## Finding the share of Sb replaced by P that gives AlGa5Sb6 (Cm) the wanted lattice parameter b

This search looks for the share of Sb replaced by P at which the lattice parameter b of AlGa5Sb6 (Cm) hits 4.395 Å to within 0.030 Å, using PBE as implemented in VASP 6.6.1. Only 0, 16.7, 50, 83.3 and 100 % are available as settings for a run.

A first calculation at 83.3 % yields 3.978 Å. That is too low, and a single run does not tell us which way to go, so we make a second run at 100 %. It gives 3.895 Å. The value moved away from the target, so we switch sides and run at 50 %. The result is 4.140 Å. Since the last step fell short, the next setting is 16.7 %, beyond it. It yields 4.323 Å. Drawing a straight line through the last two points puts the target near 4 %. So we go to 0 %, which gives 4.405 Å. That is close enough to 4.395 Å to count, so the search ends after five runs.